Runs with LDA in VASP are used to find a crystal with a band gap of 1.08 eV, within 0.08 eV. There are 12 crystals of space group R3m to choose from, and they are calculated one at a time. Before these calculations, all structures were relaxed with r2SCAN. For every candidate, the mean atomic mass is already known. It is given in the table below.

```
candidate    mean atomic mass (u)
ZrMoSiC                     56.82
AlGa2InSb4                  96.04
ScGe3H3S6                   35.25
TiMoSiC                     45.98
ZnSiN2                      30.37
ZnAlAsS                     49.84
HfMoSiC                     78.63
Si3Ge3Pb2C2                 74.06
K4MgAsP                     40.94
Al2O3                       20.39
AlGa4As5                    68.05
KLiNb2O6                    32.78
```

The choice of candidates is guided by earlier results. For crystals of space group R3m, those with a higher mean atomic mass mostly have a smaller band gap. The first candidate is Al2O3. Its band gap comes out as 4.21 eV. Too high a value calls for a higher mean atomic mass. The next candidate is HfMoSiC, at 78.63 u. The result is 0.00 eV. The straight line through the last two results points to a mean atomic mass of about 63.69 u. The next candidate is AlGa4As5, at 68.05 u. Its value is 0.47 eV. A straight line through the last two results puts the target at a mean atomic mass of about 54.32 u. Among the remaining candidates, ZrMoSiC comes nearest, at 56.82 u. It gives 0.00 eV. The result for ZrMoSiC moved away from the target, against the rule of thumb. So the mean atomic mass is not all that counts. The search goes on. To bring the value up, ScGe3H3S6 follows, whose mean atomic mass of 35.25 u is lower. Result: 1.13 eV. This value is close enough to the target. No further crystal is checked.